# Picking out one of the crystals of space group P4/mmm by its volume per atom

Which of these 14 crystals of space group P4/mmm has a volume per atom of 20.60 Å³, within 0.50 Å³? We find out by calculating volume per atom for one candidate after another with PBEsol in VASP.

For guidance, this is the known mean atomic mass of each candidate:

\begin{tabular}{lr}
\hline
candidate & mean atomic mass (u) \\
\hline
BaLaCo2O6 & 49 \\
TaAlGe2O6 & 45 \\
NiMo & 77 \\
Co3Pd & 71 \\
La2HfMnO6 & 61 \\
BaMgSn2O6 & 50 \\
Sr2YNbO6 & 45 \\
HgSnSe2 & 119 \\
Li2IBr & 55 \\
Co4NiRu5 & 80 \\
Fe5Co3Pd2 & 67 \\
TaTeF2 & 87 \\
LiPd4Bi2P & 110 \\
TaAg3 & 126 \\
\hline
\end{tabular}

For crystals of space group P4/mmm, a higher mean atomic mass has mostly gone with a larger volume per atom in earlier results, so that's a useful guide here.

The first candidate is TaAlGe2O6, which gives 11.42 Å³. Since the result is below the target, we pick TaTeF2 with its higher mean atomic mass of 87 u. That gives 21.88 Å³. From a straight line through the last two results, the target sits at about 82 u in mean atomic mass. Nearest of the remaining candidates is Co4NiRu5 (80 u), which gives 11.98 Å³. If you put the results so far next to the rule that guided the search, the window for mean atomic mass is 80 u to 87 u. That's where the crystal we're after should be. The trouble is that none of the remaining candidates lands there. Our nearest result is for TaTeF2: 21.88 Å³.